Here the target is a Drude plasma energy of 4.183 eV for CoSn (P6/mmm), within 0.020 eV, and the quantity we vary is the strain along [0001] under uniaxial stress. Calculations are done with PBEsol in the unnamed plane-wave code. Keep in mind that calculations are available only at -3, -1.5, 0, +1.5 and +3 %, so the answer has to be one of these settings.

Starting at 0 %, we find 4.312 eV. Since the result lies above the target and a single run shows no trend, we add a run at -1.5 %. It gives 4.439 eV. Fitting a straight line to the last two results suggests +1.5 %. Rounding to the nearest available setting, we run +1.5 % and get 4.191 eV. This meets the target of 4.183 eV within the tolerance, so no further runs are needed.